Searching films that contain niobium for a wanted surface energy

We search 11 films that contain niobium for one whose surface energy equals 1.386 J/m² within 0.060 J/m². Each candidate in turn gets a calculation with PBEsol in VASP. We know the mean nearest-neighbour distance of each candidate from earlier calculations, and the table shows these values.

| candidate | crystal structure | film | mean nearest-neighbour distance (Å) |
|---|---|---|---|
| TiNbC2(110) | P4/mmm | 6.6 Å | 2.1325 |
| NbN(10-10) | NiAs type | 5.0 Å | 2.1153 |
| Ti2NbN3(110) | I4/mmm | 8.6 Å | 2.0653 |
| YNbO4(010) | P2/c | 10.8 Å | 1.9305 |
| TaNbCN(11-20) | P3m1 | 8.9 Å | 2.1335 |
| TaNbW2Mo2(010) | Amm2 | 4.5 Å | 2.5985 |
| ScNbO4(001) | P2/c | 10.1 Å | 1.9177 |
| Nb3MoCN2(100) | I4mm | 4.4 Å | 2.0998 |
| NbSi2B(11-20) | R3m | 6.2 Å | 2.1096 |
| TaNb2CN2(010) | Imm2 | 6.6 Å | 2.1245 |
| Nb3CN2(001) | Immm | 14.1 Å | 2.1440 |

Earlier results for films that contain niobium guide the search. In these crystals, the surface energy is mostly higher when the mean nearest-neighbour distance is larger. A first calculation for NbN(10-10) yields 2.276 J/m². Too high, so we pick a crystal with a smaller mean nearest-neighbour distance, namely ScNbO4(001) at 1.9177 Å. It yields 1.296 J/m². The last two points, on a straight line, place the target near a mean nearest-neighbour distance of 1.9358 Å. We choose YNbO4(010), whose mean nearest-neighbour distance of 1.9305 Å comes closest, and obtain 1.444 J/m². This crystal is therefore the one the search looks for.